Finding the pressure at which SiC (wurtzite) reaches a target mean nearest-neighbour distance

Using VASP with optB88-vdW, we search for the pressure that gives SiC (wurtzite) a mean nearest-neighbour distance of 1.8582 Å, accepting any result within 0.0050 Å of this value. Within the present set of calculations, the setting can take only the values 0, 5, 10 and 20 GPa, and values in between are not accessible.

A first calculation at 20 GPa gives a value of 1.8437 Å. As the current result is too low and pressure usually brings the atoms closer together, the search continues on the side this indicates, with 10 GPa. That run gives 1.8666 Å. The target of 1.8582 Å is bracketed by the results for 10 GPa and 20 GPa, two neighbouring settings, but both remain outside the tolerance. Of the two, 10 GPa comes closest with 1.8666 Å. Linear interpolation suggests that the target would be met at about 13.7 GPa.